## Sheets that contain indium with a target work function: a computational search

Among 9 sheets that contain indium, we seek one with a work function of 5.601 eV within 0.030 eV. The work function is calculated for one candidate at a time with PBE+D3(BJ) in VASP 6.6.1.

For each candidate, the mean nearest-neighbour distance has been determined in earlier calculations. These values are collected below.

```
candidate          form  mean nearest-neighbour distance (Å)
InSbTe3    single layer                               2.9607
In2Te3         2 layers                               2.9361
InSbSe3        2 layers                               2.7707
InSb           3 layers                               2.9907
VInSe4     single layer                               2.4958
InAsS4     single layer                               2.4480
AlInTe3        2 layers                               2.7516
InP            2 layers                               2.6822
In3Te4         2 layers                               2.9430
```

Earlier results for sheets that contain indium show that those with a larger mean nearest-neighbour distance mostly have a smaller work function. This tendency guides the choice of candidates. We begin with InSbSe3, for which the work function comes out as 5.363 eV. The result being too low, the search proceeds to AlInTe3, whose mean nearest-neighbour distance of 2.7516 Å is smaller. It returns 4.994 eV. For AlInTe3, the value departed from the target against expectation, so the mean nearest-neighbour distance alone does not determine the outcome. The search proceeds nonetheless. With the result too low, VInSe4 is selected for its smaller mean nearest-neighbour distance (2.4958 Å). Its calculated value is 5.612 eV. With this result, the desired crystal has been found after three runs in total.